Using VASP 6.6.1 with PBE, we determined which pressure brings the density of Si3Ge3N8 (P-6) to 4.644 g/cm³, allowing a deviation of 0.020 g/cm³. Runs are available at 0, 5, 10, 15 and 20 GPa and at no other settings.

A calculation at 0 GPa gives a value of 4.236 g/cm³. Given that pressure raises the density, and that the value found so far is too low, the search continues at 5 GPa. The result there is 4.339 g/cm³. A linear estimate based on the last two points places the target near 19.8 GPa. We therefore ran at 20 GPa, the closest setting available, and obtained 4.631 g/cm³. This meets the target within the tolerance, and the search is therefore complete.